Value of strain along [001] under uniaxial stress giving a required volume per atom for LiInO2 (I4_1/amd)

The volume per atom of LiInO2 (I4_1/amd) is to reach 11.437 Å³, within 0.010 Å³, by choice of the strain along [001] under uniaxial stress. Runs use PBE in SIESTA. The settings open to calculation are -2, -1, 0, +1 and +2 %, and no others.

A first run at 0 % yields 11.566 Å³. The current value is too high. It is known that stretching a crystal usually gives it more volume. The next setting is therefore −1 %, giving 11.501 Å³. Taking the last two runs as a straight line, the target falls at about −2.0 %. The closest setting available, −2 %, yields 11.436 Å³. This is within the tolerance. The search is complete after three runs.

Each run described above appears in the following table, in chronological order.

| strain (%) | volume per atom (Å³) |
|---|---|
| 0 | 11.566 |
| −1 | 11.501 |
| −2 | 11.436 |